**Mean nearest-neighbour distance of CaZrAl2O6 (R32) as a function of pressure**

For CaZrAl2O6 (R32), the mean nearest-neighbour distance depends on the pressure. This search finds the pressure that gives a mean nearest-neighbour distance of 1.9318 Å, within 0.0006 Å. The calculations are done with rigid-ion Morse in LAMMPS. The available settings are limited to 0, 1.5, 3 and 4.5 GPa.

Run one uses 0 GPa. It yields 1.9437 Å.

The value so far is too high. Since pressure usually brings the atoms closer together, the next setting is taken from the side this points to. That setting is 3 GPa. It gives 1.9355 Å.

The linear estimate through the two latest points is 4.4 GPa. Rounded to an available setting, this is 4.5 GPa. The calculation there gives 1.9316 Å.

The target of 1.9318 Å is met at 4.5 GPa, with 1.9316 Å.